Candidate by candidate, HSEsol calculations in VASP 6.6.1 test 11 crystals that contain phosphorus for a minimum direct gap within 0.06 eV of 2.04 eV. Before these calculations, r2SCAN relaxes the crystal structures. For each candidate, the table lists the mean atomic mass, which is known beforehand.

\begin{tabular}{lr}
\hline
candidate & mean atomic mass (u) \\
\hline
CsZn4P3 (P4/mmm) & 60.9 \\
AlB2PN2 (P3m1) & 17.9 \\
AlIn2P3 (P3m1) & 58.3 \\
Al5GaAs3P3 (P3m1) & 43.5 \\
Zn3P2 (P4\_2/nmc) & 51.6 \\
RuP3 (P-1) & 48.5 \\
ZnSnP2 (I-42d) & 61.5 \\
Ga4Sb3P (Pmm2) & 84.4 \\
PtP2 (Pa-3) & 85.7 \\
GaIn5As5P (P3m1) & 87.5 \\
Al2B3P5 (R3m) & 24.1 \\
\hline
\end{tabular}

In earlier results for crystals that contain phosphorus, candidates whose mean atomic mass is higher mostly have a minimum direct gap that is smaller. This guides which one the search tries.

For AlB2PN2, the first candidate, the calculation returns 2.40 eV. Too high. We turn to Al2B3P5, whose mean atomic mass is higher at 24.1 u, and obtain 2.13 eV. That is too high, so we pick a crystal with a higher mean atomic mass: Al5GaAs3P3, with 43.5 u. It gives 2.20 eV. The result for Al5GaAs3P3 moves away from the target, against the rule of thumb, so the mean atomic mass is not all that counts. The search continues. To bring the value down, we try RuP3, with a mean atomic mass of 48.5 u, which is higher. It returns 2.07 eV. This is the crystal the search is after, found after four runs.